The question was at which strain along [11-20] under uniaxial stress the maximum zone-centre phonon frequency without LO shift of AlAs (wurtzite) would come to 363 cm⁻¹, with a tolerance of 1 cm⁻¹. Calculations with PBEsol in VASP were used to answer it. The available settings were -3.6, -2.4, -1.2 and 0 %, and no runs were made at other values.

We started at 0 %, which gave 357 cm⁻¹. The opening run sat at one end of the range of settings, and its result was too low. That left settings on one side only, and the run at −1.2 % that followed gave 360 cm⁻¹. The last two runs, joined by a straight line, pointed to about −2.4 %. The next run was therefore made at −2.4 %, the nearest available setting, and gave 363 cm⁻¹. This was within the tolerance, and the search ended there.